A wanted defect formation energy and where to find it among point defects in crystals that contain nitrogen

Using PET-OMAD-S in UPET, we calculate the defect formation energy of 12 point defects in crystals that contain nitrogen one at a time until we find one that reaches -2.6 eV within 0.2 eV. Earlier calculations provide the outward shift of the neighbours for each of the candidates, and we collect these values in the table that follows.

```
candidate  crystal structure                                              defect  mean outward shift of neighbours (Å)
AlGa6P4N3                R3m     N-on-P antisite (site 2 of 4), cell of 56 atoms                                  -0.3
WMoN2                   P3m1           N vacancy (site 3 of 4), cell of 31 atoms                                   0.0
AlInSbN                  R3m                 In-on-Al antisite, cell of 28 atoms                                   0.1
ZrNbN2                 P-6m2                        Zr vacancy, cell of 35 atoms                                   0.1
Zr3CN                    R3c                         N vacancy, cell of 29 atoms                                   0.1
Nb2N                   P-31m           N vacancy (site 2 of 2), cell of 26 atoms                                   0.0
AlIn2N3                 Imm2                 Al-on-In antisite, cell of 30 atoms                                  -0.2
HfTi5C3N3                 Pm     N-on-C antisite (site 2 of 3), cell of 24 atoms                                   0.0
Ti4CN3                  Cmmm                         C vacancy, cell of 31 atoms                                   0.1
InN                rock salt                        In vacancy, cell of 31 atoms                                   0.2
HfTi3CN                 Amm2  Ti vacancy (next to 1 C and 2 N), cell of 23 atoms                                   0.1
Mg3ZnN                 Pm-3m                         N vacancy, cell of 39 atoms                                   0.0
```

Since earlier results for point defects in crystals that contain nitrogen mostly pair a larger outward shift of the neighbours with a higher defect formation energy, we can use the outward shift of the neighbours to steer the search among these candidates.

Our first choice is the N vacancy in Nb2N, for which we obtain 0.9 eV. Since the result is too high, the Al-on-In antisite in AlIn2N3 comes next. Its outward shift of the neighbours of -0.2 Å is smaller. The calculation gives -2.7 eV. Since this is within the tolerance of the target, this crystal is the one we were looking for.